Which of these 11 crystals of four elements has a band gap of 2.8 eV, within 0.1 eV? We find out by running PW91 in Quantum ESPRESSO 7.5 on one candidate at a time. The structures we start from come out of an earlier relaxation with PBE+D3(BJ), not with the method used here.

Here is the mean atomic mass for all the candidates, known before we begin:

<table>
<tr><th>candidate</th><th>structure</th><th>mean atomic mass (u)</th></tr>
<tr><td>ZrHfBr4Cl4</td><td>P2</td><td>73.11</td></tr>
<tr><td>ZrHfBr6Cl2</td><td>P1</td><td>82.00</td></tr>
<tr><td>LiYH2F2</td><td>R3m</td><td>22.64</td></tr>
<tr><td>ZrHfBr2Cl6</td><td>P1</td><td>64.22</td></tr>
<tr><td>LiLaH2F2</td><td>R3m</td><td>30.98</td></tr>
<tr><td>LiLuH2F2</td><td>R3m</td><td>36.99</td></tr>
<tr><td>WMoSe2S2</td><td>P3m1</td><td>83.64</td></tr>
<tr><td>LiInH2F2</td><td>R3m</td><td>26.96</td></tr>
<tr><td>LiScH2F2</td><td>R3m</td><td>15.32</td></tr>
<tr><td>WMoP2Br2</td><td>P-6m2</td><td>83.59</td></tr>
<tr><td>ReMoSe2S2</td><td>P3m1</td><td>84.04</td></tr>
</table>

Here the mean atomic mass helps us. For crystals of four elements, earlier results show that a higher mean atomic mass mostly means a smaller band gap, so we pick candidates accordingly.

We start with LiYH2F2, and its band gap comes out at 3.5 eV. That is too high, so we pick a crystal with a higher mean atomic mass: LiLuH2F2, at 36.99 u, which gives 4.0 eV. With LiLuH2F2, we move further from the target instead of closer. So mean atomic mass doesn't decide everything, and we go on. Since we're above the target, we try ZrHfBr2Cl6, with its higher mean atomic mass of 64.22 u. It gives 3.2 eV. If we draw a straight line through the last two points, the target sits near a mean atomic mass of 77.84 u. The closest remaining candidate is ZrHfBr6Cl2, at 82.00 u, and it gives 2.9 eV. So this is the crystal we are looking for, and we stop after four runs.